Take 14 point defects in crystals that contain tantalum. We're looking for a change in volume per atom of 2.793 %, to within 0.100 %. We compute one candidate at a time, with r2SCAN+D3(BJ)-ATM in the unnamed plane-wave code. The table below shows the distance to the site's neighbours for each candidate. We have these from earlier calculations.

```
candidate,crystal structure,defect,mean distance to neighbours (Å)
Ta2O5,C2/c,"Ir-doped, cell of 28 atoms",1.965
TaVC2,P4/mmm,"Zr-doped, cell of 32 atoms",2.208
TaVO5,P2_1/m,5% N,1.662
ZrTa3C4,Pm-3m,"B-doped, cell of 32 atoms",2.262
TaWMoS6,P3m1,"N-doped, cell of 36 atoms",2.009
TaW2Si6,C2/m,"Sc-doped, cell of 45 atoms",2.687
TaSiC2,P3m1,"In-doped, cell of 32 atoms",2.172
Ca2Ta2O7,Fd-3m,"S-doped, cell of 44 atoms",2.333
Mg2TaN3,C2/m,"Mo-doped, cell of 36 atoms",2.113
Hf5TaCN5,P3m1,"P-doped, cell of 48 atoms",2.404
CaTa4O11,P6_322,"Zr-doped, cell of 32 atoms",2.080
Ta3Mo3N4,P4mm,5% O,2.246
ScTaO4,Pnc2,"Zr-doped, cell of 24 atoms",2.103
HfTa3C4,Pm-3m,"P-doped, cell of 32 atoms",2.416
```

For point defects in crystals that contain tantalum, a larger distance to the site's neighbours mostly goes with a larger change in volume per atom. That is what earlier results show. So it guides our choice. The first run is Zr-doped TaVC2, and it gives 1.105 %. That's below the target. We go for a larger distance to the site's neighbours: P-doped HfTa3C4, with 2.416 Å. Result: 2.831 %. This crystal fits. The search ends here.